The biaxial strain in the (001) plane is sought at which MnCdS2 (C2/m) has a mean nearest-neighbour distance of 2.6841 Å within 0.0020 Å. Each run is a PET-OMat-S calculation in UPET 0.3.1. Calculations are available only at 0, +1, +2 and +3 %.

A first run at 0 % yields 2.6458 Å. The value so far is too low. Since stretching a crystal usually moves its atoms apart, the next setting is +1 %, which gives 2.6582 Å. A straight line through the last two runs reaches the target at about +3.1 %. The nearest available setting, +3 %, gives 2.6844 Å. The target 2.6841 Å is met within the tolerance, which ends the search after three runs.